We look for a crystal with a minimum direct gap of 1.887 eV, give or take 0.200 eV, among 9 crystals that contain lithium. Each candidate is calculated in turn with HSE06 in PySCF. All structures used here were first relaxed with PBE. For every candidate we already know the mean atomic mass, as listed below.

```
candidate    structure  mean atomic mass (u)
LiGaC         P6_3/mmc                 29.56
LiCuS         P6_3/mmc                 34.18
Li3LaSbP          P3m1                 52.08
LiBC          P6_3/mmc                  9.92
LiF          rock salt                 12.97
LiCl          wurtzite                 21.20
LiCl       zinc blende                 21.20
LiAlC         P6_3/mmc                 15.31
BaLiAs           P-6m2                 73.06
```

In crystals that contain lithium, as earlier results show, the minimum direct gap mostly decreases as the mean atomic mass becomes higher. This served as our guide in the search.

The first candidate is BaLiAs, and its minimum direct gap comes out as 1.226 eV.

Too low, so we move to a lower mean atomic mass. The candidate LiCuS has 34.18 u and gives 1.761 eV.

The search stops at LiCuS, whose result of 1.761 eV meets the target. It took two runs in all.